Which of 15 crystals that contain titanium has a formation energy of -0.6465 eV/atom, within 0.1000 eV/atom? Candidates are calculated one by one with r2SCAN in VASP. Mean nearest-neighbour distance of the candidates, from earlier calculations:

| candidate | mean nearest-neighbour distance (Å) |
|---|---|
| Ba3Ti2SnO9 (Cmmm) | 2.16 |
| KLaHfTiO6 (F-43m) | 2.14 |
| CaTiO3 (R3m) | 2.00 |
| Ti3PtSi4 (Pm) | 2.46 |
| Ti3WO8 (C2/m) | 1.97 |
| TiO2 (Pbca) | 1.89 |
| Ti3Se4 (C2/m) | 2.59 |
| TiWGe (R3m) | 2.76 |
| Ca2TiSnO6 (P4/mmm) | 2.10 |
| SrCaTiSnO6 (Pmmm) | 2.12 |
| Ti6BC3 (Amm2) | 2.16 |
| La6TiVO12 (P-62m) | 2.12 |
| Ba3Ti2O7 (Fmm2) | 2.14 |
| Ti9Nb (P-6m2) | 2.87 |
| Ti2NbAl6 (C222) | 2.71 |

The choice follows a trend seen before in crystals that contain titanium. A larger mean nearest-neighbour distance there mostly means a higher formation energy.

Ti9Nb is run first and gives 0.0325 eV/atom. Result too high. Next candidate Ti2NbAl6, mean nearest-neighbour distance 2.71 Å, smaller than before. Result -0.1483 eV/atom. The result is above target, so Ti3PtSi4, with a smaller mean nearest-neighbour distance of 2.46 Å, is next. It gives -0.5995 eV/atom. That matches the target of -0.6465 eV/atom, so this crystal is the answer. Search closed after three runs.